We want the pressure at which Sc (hcp) has a Fermi velocity of 2.396 ×10⁵ m/s, to within 0.008 ×10⁵ m/s. The runs below use PBE in VASP 6.6.1. For this question, the choice is limited to 0, 1.5, 3 and 4.5 GPa, since those are the only settings at which runs are possible.

At 0 GPa, the result is 2.279 ×10⁵ m/s. We began at the edge of the range of settings, and the value fell short. The search can only continue on the remaining side, and the next candidate is 1.5 GPa, giving 2.333 ×10⁵ m/s.

A straight line through the last two runs reaches the target at about 3.2 GPa. The nearest available setting is 3 GPa, which gives 2.381 ×10⁵ m/s. The last step went the right way but not far enough. Going further, to 4.5 GPa, gives 2.422 ×10⁵ m/s. Between the neighbouring settings 3 GPa and 4.5 GPa the result passes through the target of 2.396 ×10⁵ m/s, but neither setting lands inside the tolerance. The best available is 3 GPa, giving 2.381 ×10⁵ m/s. A straight-line estimate places the crossing near 3.5 GPa.

For reference, every run is collected in the following table in the order it was carried out.

| pressure (GPa) | mean Fermi velocity (×10⁵ m/s) |
|---|---|
| 0 | 2.279 |
| 1.5 | 2.333 |
| 3 | 2.381 |
| 4.5 | 2.422 |